For TiGeO4 (Cmmm), the biaxial strain in the (001) plane is sought at which the in-plane stress equals 3.3 GPa, within 0.7 GPa. Calculations with rigid-ion Morse, carried out in LAMMPS 22 Jul 2025, provide the answer. Only the settings -1.6, -0.8, +0.8 and +1.6 % are accessible to calculation.

The first run, at +1.6 %, gives 6.6 GPa. The next run uses +0.8 % and gives 3.5 GPa. This setting was chosen because the value so far was too high, and more stretching needs more tensile stress. It agrees with the target of 3.3 GPa within the tolerance, which concludes the search.